## Matching a target formation energy within crystals that contain silicon

This search covers 11 crystals that contain silicon. The target formation energy is -0.650 eV/atom, within 0.100 eV/atom. Candidates are calculated one after the other with SevenNet-0 in SevenNet.

The candidates, with their known mean atomic mass:

```json
[
  {"candidate": "Li2Al2SiGe3O12 (P1)", "mean atomic mass (u)": 25.29},
  {"candidate": "LiAlSi2O6 (C2/c)", "mean atomic mass (u)": 18.61},
  {"candidate": "Zr2SiN4 (Cc)", "mean atomic mass (u)": 38.08},
  {"candidate": "AuSi2Pb2 (Aea2)", "mean atomic mass (u)": 133.51},
  {"candidate": "Si3GeO8 (Pmmm)", "mean atomic mass (u)": 23.74},
  {"candidate": "Zr2SiGeO8 (Pmmm)", "mean atomic mass (u)": 34.26},
  {"candidate": "SiGeO4 (P321)", "mean atomic mass (u)": 27.45},
  {"candidate": "Si3Ge2Sn3 (P1)", "mean atomic mass (u)": 73.21},
  {"candidate": "CoNiSi4 (Fd-3m)", "mean atomic mass (u)": 38.33},
  {"candidate": "Hf2SiSnO8 (I-4m2)", "mean atomic mass (u)": 52.65},
  {"candidate": "La3Si2N3O4 (I-4m2)", "mean atomic mass (u)": 48.24}
]
```

Earlier data on crystals that contain silicon: mean atomic mass and formation energy mostly rise together. So a higher mean atomic mass points to a higher formation energy. This guides the selection.

1. The search starts with CoNiSi4. Result: -0.439 eV/atom.
2. The last result is too high, so the search moves to a lower mean atomic mass. Zr2SiGeO8 (34.26 u) gives -2.541 eV/atom.
3. Below the target. Next candidate: Zr2SiN4, with a higher mean atomic mass of 38.08 u. Result: -1.268 eV/atom.

Result: no match found. The target was -0.650 eV/atom. The search rule and the completed runs place the expected mean atomic mass between 38.08 u and 38.33 u. None of the remaining candidates falls in that interval. Closest value: -0.439 eV/atom, for CoNiSi4.